At which biaxial strain in the (100) plane does the volume per atom of K2ZrWO6 (P4/mmm) reach 13.34 Å³, within 0.03 Å³? Calculations with PBE in CP2K answer this. Results can be obtained at -2.4, -1.6, -0.8 and 0 % only.

The search starts at 0 %. The result is 13.52 Å³. So far the value is too high. It is known that stretching a crystal usually gives it more volume. This points to −1.6 % as the next setting. The result is 13.17 Å³.

By a straight line through the last two results, the target lies at about −0.82 %. The nearest setting available is −0.8 %. There the result is 13.35 Å³. This matches the target of 13.34 Å³ within the tolerance. The search stops here.